**Matching a desired band gap within crystals that contain indium**

Among 11 crystals that contain indium, the one with a band gap of 2.67 eV, within 0.10 eV, was sought. The band gap was calculated for one candidate at a time with mBJ in VASP. Relaxation of the crystal structures had been carried out with PBE before these calculations.

The candidates are listed below together with their known mean atomic mass.

```json
[
  {"candidate": "InCu7O4", "structure": "C2/m", "mean atomic mass (u)": 51.97},
  {"candidate": "GaIn3P4", "structure": "P-43m", "mean atomic mass (u)": 67.26},
  {"candidate": "Sr2In2O5", "structure": "Ima2", "mean atomic mass (u)": 53.88},
  {"candidate": "AlIn2Cu3O6", "structure": "C2/m", "mean atomic mass (u)": 45.27},
  {"candidate": "AlInAs2", "structure": "R3m", "mean atomic mass (u)": 72.91},
  {"candidate": "ScGa2InO6", "structure": "R3", "mean atomic mass (u)": 39.52},
  {"candidate": "YAl2InN4", "structure": "Pm", "mean atomic mass (u)": 39.21},
  {"candidate": "Ga2InN3", "structure": "P-3m1", "mean atomic mass (u)": 49.38},
  {"candidate": "In4SbAsP2", "structure": "Cm", "mean atomic mass (u)": 89.74},
  {"candidate": "AlIn3Sb2P2", "structure": "Cm", "mean atomic mass (u)": 84.61},
  {"candidate": "Al5InN6", "structure": "C2/m", "mean atomic mass (u)": 27.81}
]
```

In the search, use was made of the tendency, seen in earlier results for crystals that contain indium, of a higher mean atomic mass to go mostly with a smaller band gap.

A value of 4.48 eV was obtained for the first candidate, ScGa2InO6. This result is too high, so a candidate with a higher mean atomic mass was taken next: GaIn3P4, with a mean atomic mass of 67.26 u. It gave 1.59 eV. A straight line through the last two results places the target at a mean atomic mass of about 56.89 u. Of the remaining candidates, Sr2In2O5 comes nearest (53.88 u), and it gave 2.60 eV. With this, the sought crystal was found after three runs in total.